Screening crystals of space group R3 that contain oxygen by maximum zone-centre phonon frequency without LO shift

The task is to find, among 13 crystals of space group R3 that contain oxygen, one with a maximum zone-centre phonon frequency without LO shift of 682.27 cm⁻¹, to within 4.00 cm⁻¹. Each candidate needs its own r2SCAN calculation in the unnamed plane-wave code. For each candidate we already know the volume per atom from previous calculations, as the table shows.

<table>
<tr><th>candidate</th><th>volume per atom (Å³)</th></tr>
<tr><td>HfZn2SnO6</td><td>11.41</td></tr>
<tr><td>MgZnSi2O6</td><td>8.87</td></tr>
<tr><td>Sc2AlGaO6</td><td>10.19</td></tr>
<tr><td>MgZnGe2O6</td><td>9.78</td></tr>
<tr><td>InNi2SbO6</td><td>11.03</td></tr>
<tr><td>ZrTiZn2O6</td><td>10.94</td></tr>
<tr><td>Mg2SiSnO6</td><td>9.95</td></tr>
<tr><td>Cd2SiGeO6</td><td>10.83</td></tr>
<tr><td>ScAlGaBiO6</td><td>10.86</td></tr>
<tr><td>GdGa3O6</td><td>10.71</td></tr>
<tr><td>LuAlGa2O6</td><td>10.14</td></tr>
<tr><td>Al3GaO6</td><td>8.77</td></tr>
<tr><td>MgZnSn2O6</td><td>11.35</td></tr>
</table>

For crystals of space group R3 that contain oxygen, previous calculations show that volume per atom and maximum zone-centre phonon frequency without LO shift mostly move in opposite directions. A larger volume per atom thus points to a lower maximum zone-centre phonon frequency without LO shift, and we choose accordingly.

Al3GaO6 comes first, with a maximum zone-centre phonon frequency without LO shift of 743.61 cm⁻¹. The result lies above the target. You move to a larger volume per atom and pick Mg2SiSnO6 (9.95 Å³), which yields 714.27 cm⁻¹. A straight line through the last two results puts the target at a volume per atom of about 11.24 Å³. Of the candidates left, MgZnSn2O6 comes nearest with 11.35 Å³, and it gives 635.95 cm⁻¹. A straight line through the two latest results reaches the target at a volume per atom of about 10.52 Å³. The best match left is GdGa3O6 (10.71 Å³), and it yields 694.88 cm⁻¹. From a linear estimate, the target sits at a volume per atom of about 10.85 Å³. ScAlGaBiO6, with 10.86 Å³, is the nearest candidate left and gives 709.16 cm⁻¹. With ScAlGaBiO6, the value moves the wrong way. The volume per atom does not tell the whole story, so you keep searching. To bring the value down, you take InNi2SbO6, with a larger volume per atom (11.03 Å³), and obtain 680.49 cm⁻¹. The value is close enough to 682.27 cm⁻¹, so this crystal is the answer.